The in-plane stress of VPd3 (I4/mmm) depends on the biaxial strain in the (001) plane. We look for the biaxial strain in the (001) plane that gives 2.9 GPa, within 0.7 GPa. For this we run PBEsol calculations in VASP 6.6.1. The calculations can be done only at -2.4, -1.2, +1.2 and +2.4 %.

We begin with -1.2 %. This gives -3.4 GPa.

Our value is too low. It is known that more stretching needs more tensile stress. This points to +1.2 % as the next setting. With +1.2 %, the value is 3.2 GPa.

The result agrees with 2.9 GPa within the tolerance. The search ends after two runs.